Searching crystals of space group P2_1/c for a given band gap

I wanted one of 12 crystals of space group P2_1/c with a band gap of 4.03 eV, within 0.20 eV. The candidates were calculated one by one with PBE in Quantum ESPRESSO 7.5. Before these calculations, the structures had been relaxed with PBEsol, which is another method. The table lists the mean atomic mass of each candidate, which was known beforehand:

| candidate | mean atomic mass (u) |
|---|---|
| CsHSeO4 | 40 |
| Cd3TeO6 | 56 |
| HfMoO4 | 56 |
| ZrS2 | 52 |
| HfO2 | 70 |
| PdPtSe4 | 103 |
| TaNbO4 | 56 |
| SiGeO4 | 27 |
| PdSeS | 72 |
| CsHSO4 | 33 |
| Cu2BiS3 | 72 |
| La2YScO6 | 51 |

What helps here is that, in earlier results for crystals of space group P2_1/c, a higher mean atomic mass has mostly come with a smaller band gap. So the mean atomic mass can guide which one to check.

The first calculation is for PdPtSe4. It gives 0.00 eV.

The value falls short, so the search moves to a lower mean atomic mass. PdSeS, with 72 u, comes out at 0.00 eV.

That's below the target. Next is CsHSO4, whose mean atomic mass is lower at 33 u, and it gives 5.79 eV.

A straight-line fit to the last two points suggests a mean atomic mass of about 45 u. That makes CsHSeO4 (40 u) the best remaining pick, and it comes out at 3.96 eV.

It's within the tolerance, so this is the one. Total: four runs.